We determine, with r2SCAN+SOC calculations in the unnamed code, the pressure that brings the change in volume per atom of LaHO (Fddd) to -4.3 % within 0.5 %. The available settings are limited to 3, 6, 9 and 12 GPa.

The first run, at 9 GPa, gives -8.4 %. Being below the target, this result alone does not show which way to move. A run at 3 GPa gives -3.2 %. The runs at 3 GPa and 9 GPa lie on either side of the target. At 6 GPa, between them, the value is -5.9 %. Between the adjacent settings 3 GPa and 6 GPa the result crosses -4.3 %, but neither run is within the tolerance. Of the two, 3 GPa comes closest with -3.2 %. Interpolating linearly, the target would be reached near 4.2 GPa.